**ZnCd3Te4 (Cm): finding the share of Cd replaced by Mg that gives a target formation energy**

The aim is to find the share of Cd replaced by Mg at which the formation energy of ZnCd3Te4 (Cm) reaches -0.3588 eV/atom, within 0.0200 eV/atom. Calculations with LDA in CP2K are used to answer this. Only the settings 0, 33.3, 66.7 and 100 % were available for the runs.

Starting from 100 %, the first result is -0.7030 eV/atom. The opening run sat at one end of the available settings, and the value it produced was too low. The remaining candidates all lie on one side, so 66.7 % comes next. Its result is -0.5901 eV/atom. The last step went in the right direction but not far enough, so the next run is at 0 %, further on. It gives -0.3696 eV/atom. That value is close enough to the target of -0.3588 eV/atom, and no further runs are needed.